So, for Hg2SeS (Cm), we're looking for the thickness of a film with (010) faces where the electron affinity comes out at 4.53 eV, within 0.04 eV. Each run is a PBE calculation in GPAW 26.7.0. One thing to keep in mind is that the structures were relaxed beforehand with a different method, PBEsol. The runs available to us cover 4.3, 6.4, 8.5 and 10.6 Å, and nothing in between.

Starting with 10.6 Å, the result is 4.66 eV.

Look at where we started: an end of the range, and the value was already too high. Only one direction is left, so we go to 8.5 Å, which gives 4.55 eV.

Here the result is inside the tolerance, and the search is done after two runs.